### Selecting a crystal with a target transverse speed of sound from crystals that contain tin

Among 13 crystals that contain tin, the aim was to find one with a transverse speed of sound of 3.352 km/s within 0.090 km/s. The transverse speed of sound was calculated for one candidate at a time with MACE-MPA-0 in MACE. The mean atomic mass was already known for every candidate and is listed below.

| candidate | structure | mean atomic mass (u) |
|---|---|---|
| GeSnPb5C5 | Cm | 107.28 |
| Mg3Hf4SnO12 | Im-3 | 54.88 |
| Ge3Sn2Te5 | C2/m | 109.33 |
| Sn2Sb2O7 | Fd-3m | 53.90 |
| ZnCdSn2Sb4 | I-4 | 112.78 |
| Sn5Te2Se3 | R-3m | 108.57 |
| AgSnBO4 | I-4 | 43.06 |
| CdCu2Sn | P-6m2 | 89.55 |
| Ge7Sn2C3 | P3m1 | 65.16 |
| HfTiSiSnO8 | Pmmm | 41.76 |
| MnAg2SnS4 | I-42m | 64.70 |
| SiGe3Sn4N8 | P1 | 52.05 |
| GeSn3O8 | C2/m | 46.40 |

For crystals that contain tin, previous results indicated that a higher mean atomic mass was mostly accompanied by a lower transverse speed of sound. This trend was used to choose the next candidate.

For Ge7Sn2C3, the first crystal calculated, the result was 1.677 km/s.

The value was below the target. A crystal with a lower mean atomic mass, HfTiSiSnO8 at 41.76 u, was calculated next and yielded 4.045 km/s.

The straight line through the previous two results reached the target at a mean atomic mass of about 48.61 u. Among those left, GeSn3O8 was nearest, at 46.40 u, and its result was 3.777 km/s.

A linear estimate from the two most recent results put the target near a mean atomic mass of 53.76 u. The closest remaining candidate was Sn2Sb2O7, with 53.90 u, which yielded 3.343 km/s.

This crystal was therefore the one sought, and the search ended.